# A wanted minimum direct gap among crystals of space group Pm

The search covers 17 crystals of space group Pm and looks for a minimum direct gap of 1.698 eV ± 0.100 eV. Each candidate gets its own PBEsol calculation in GPAW 26.7.0. Structure relaxation precedes these calculations and uses PBE.

Already known for each candidate is the mean atomic mass, listed here:

\begin{tabular}{lr}
\hline
candidate & mean atomic mass (u) \\
\hline
GaAl3N4 & 26 \\
Si2GeSnO8 & 31 \\
HfMoO5 & 51 \\
LuYAl2O6 & 41 \\
MgZn3O4 & 36 \\
ScAl2GaN4 & 28 \\
HfSi5N8 & 31 \\
Zn2Cd2SeS3 & 66 \\
ScAl2InN4 & 34 \\
Si2GeN4 & 26 \\
GaTlTeS & 108 \\
Zn8Te3Se2S3 & 72 \\
Bi2Sb2Te5Se & 138 \\
Ta3SbO10 & 59 \\
ScAlGa2N4 & 33 \\
Hf3Si3N8 & 52 \\
Al3BN4 & 18 \\
\hline
\end{tabular}

The choice follows a trend seen in earlier results for crystals of space group Pm. Those with a higher mean atomic mass mostly have a smaller minimum direct gap.

1. The first candidate is GaAl3N4, with a minimum direct gap of 3.369 eV.
2. That is too high, so the next candidate has a higher mean atomic mass: Zn8Te3Se2S3, at 72 u. It gives 0.737 eV.
3. By a straight line through the last two results, the target lies near a mean atomic mass of 55 u. Closest among those left is Hf3Si3N8 with 52 u, and it gives 2.173 eV.
4. The linear estimate from the last two results is a mean atomic mass of about 59 u. The nearest remaining candidate is Ta3SbO10, at 59 u, which gives 1.696 eV.

The result matches the target of 1.698 eV within the tolerance. This is the crystal the search looks for.